The search concerns MgTe (zinc blende) and asks which share of Te replaced by Se brings its Debye temperature to 205.85 K, within 3.00 K. The answer is obtained from PBEsol calculations in VASP. Calculations are available only at 0, 25, 50, 75 and 100 %.

The first run, at 100 %, gives 241.79 K.

A value that is too high at the very edge of the range leaves only one direction open. Accordingly, 50 % is tried next, with a result of 207.01 K.

The value is thus close enough to the target of 205.85 K, and the search concludes.